At which share of Se replaced by O does the maximum zone-centre vibration frequency of ZnSe (zinc blende) reach 222.2 cm⁻¹, within 20.0 cm⁻¹? This is determined here through PBEsol calculations in VASP. Calculations are available only at the following settings: 0, 25, 50, 75 and 100 %.

The search begins at 50 %, which gives 388.3 cm⁻¹. Being too high, the result calls for a second run to establish the direction. At 25 %, the value is 368.3 cm⁻¹.

The direction was correct, though the step was too small. At 0 %, further on, the value is 213.2 cm⁻¹. This meets the target within the tolerance. The search concludes after three runs. Interpolation between the calculated points gives about 1.5 % for a value of exactly 222.2 cm⁻¹.